### The biaxial strain in the (100) plane at which VF4 (Cmmm) reaches a target density

The aim here is to find the biaxial strain in the (100) plane that gives VF4 (Cmmm) a density of 3.06 g/cm³ within 0.01 g/cm³. All calculations were done with PBE+D3(BJ) in GPAW. Only -2, -1, 0, +1 and +2 % can be used as settings.

A first run at 0 % results in 3.09 g/cm³.
At this point the result was too high. It is known that stretching a crystal usually lowers its density, so the next run used +2 % and gave 3.04 g/cm³.
A straight line through the last two runs reaches the target at about +1.2 %. The nearest available setting is +1 %, which gives 3.06 g/cm³.
That is close enough to the target of 3.06 g/cm³, and no further runs were needed.